Among 10 crystals of space group C2/m that contain nitrogen, the aim is to find one with a density of 4.2 g/cm³, within 0.1 g/cm³, by calculating the density with r2SCAN+rVV10 in the unnamed code for one candidate after another. For every candidate the mean atomic mass is already known, as listed below.

```
candidate   mean atomic mass (u)
Zr8C3N5                       52
Ba2SiN2Cl2                    57
H4C9N2O                       10
Sc6GaN7                       31
Sc6BN7                        27
YAl5N6                        26
Sc4GaN5                       32
Y6AlN7                        47
ZrTi5N6                       35
AlIn6N7                       58
```

Earlier results for crystals of space group C2/m that contain nitrogen show that those with a higher mean atomic mass mostly have a higher density, which guides the choice among these candidates.

1. To begin with, Sc6GaN7 is calculated and yields 4.7 g/cm³.
2. That is too high, so a crystal with a lower mean atomic mass comes next: Sc6BN7, whose mean atomic mass is 27 u. It gives 4.2 g/cm³.

The crystal thus meets the target within the tolerance, and the search ended.